Among 13 crystals that contain rubidium, we searched for one with a minimum direct gap of 3.5 eV, within 0.2 eV, calculating one candidate at a time with GPAW at the r2SCAN level. The mean atomic mass of each candidate, which was already known, is listed in the following table.

| candidate | structure | mean atomic mass (u) |
|---|---|---|
| RbYS2 | R-3m | 60 |
| RbAsF6 | R-3 | 34 |
| Rb2CdSe2O6 | R-3m | 49 |
| RbSnF3 | cubic perovskite | 52 |
| RbI | CsCl type | 106 |
| RbN3 | R-3m | 32 |
| Rb2TiCu2S4 | P4_2/mcm | 53 |
| CsRbSnI5F | Imm2 | 110 |
| Rb2SnI6 | Fm-3m | 117 |
| RbKLiInCl6 | F-43m | 46 |
| RbK2BiI6 | Fm-3m | 113 |
| RbNaF2 | P4/mmm | 37 |
| CsRbNaYCl6 | F-43m | 54 |

Since earlier results for crystals that contain rubidium show that a higher mean atomic mass mostly goes with a smaller minimum direct gap, the candidates are chosen with this in mind. For the first candidate, Rb2TiCu2S4, the calculation gives 2.1 eV. Since the result falls short of the target, we moved to a lower mean atomic mass and calculated RbN3 (32 u), obtaining 4.7 eV. On a linear estimate from the two most recent results, the target corresponds to a mean atomic mass near 42 u. The closest remaining candidate is RbKLiInCl6, at 46 u. Its result is 3.6 eV. Since this lies within the tolerance, this crystal is the one that was looked for, and three runs were needed in all.